One candidate at a time, optB88-vdW calculations in CP2K give the Fermi velocity of 13 crystals that contain titanium, until one reaches 4.82 ×10⁵ m/s within 0.10 ×10⁵ m/s. For every candidate, the mean atomic mass is known in advance:

| candidate | mean atomic mass (u) |
|---|---|
| TiSi (Cmmm) | 38 |
| TiN (zinc blende) | 31 |
| TiZn3 (Cu3Au type) | 61 |
| TiN (rock salt) | 31 |
| TiPd (R-3m) | 77 |
| TiAlPt2 (P4/mmm) | 116 |
| TiAlCuW (F-43m) | 81 |
| TiS (WC type) | 40 |
| TiSeS (P3m1) | 53 |
| TiB (rock salt) | 29 |
| TiVCN (R3m) | 31 |
| TiMo (R-3m) | 72 |
| Ti2AlCu (Cmmm) | 47 |

Among crystals that contain titanium, a higher mean atomic mass has mostly gone with a lower Fermi velocity in earlier results, and the search uses this.

First comes TiMo, whose Fermi velocity is 4.10 ×10⁵ m/s. The last value is too low. A lower mean atomic mass points to TiZn3, at 61 u, which gives 3.47 ×10⁵ m/s. The result for TiZn3 moved away from the target, against the rule of thumb. So the mean atomic mass is not all that counts, and the search continues. To raise the result, we choose TiSi, whose mean atomic mass of 38 u is lower. The calculation gives 4.30 ×10⁵ m/s. To raise the result, we choose TiB, whose mean atomic mass of 29 u is lower. The calculation gives 5.71 ×10⁵ m/s. Too high. The next candidate should have a higher mean atomic mass, so we take TiN (zinc blende) (31 u). Its result is 4.87 ×10⁵ m/s. That settles the search: this crystal is the one wanted.